Finding the biaxial strain in the (0001) plane that gives Ge2SnSe3 (P-3m1) a desired mean nearest-neighbour distance

Calculations with PBE in GPAW are used to determine the biaxial strain in the (0001) plane at which Ge2SnSe3 (P-3m1) reaches a mean nearest-neighbour distance of 2.8691 Å, allowing a deviation of 0.0010 Å. Calculations are available only at -0.5, 0, +0.5 and +1 %, so the answer can be given only in terms of these settings.

Starting at -0.5 %, the first run returns 2.8653 Å.

The present value is too low. Given that stretching a crystal usually moves its atoms apart, the appropriate step is towards 0 %, and the run at that setting returned 2.8712 Å.

At this point the search stops without success. The results for -0.5 % and 0 % enclose the target of 2.8691 Å, yet these neighbouring settings both miss the tolerance. Of the two, 0 % comes closest with 2.8712 Å, and a linear estimate between them puts the target at approximately -0.18 %.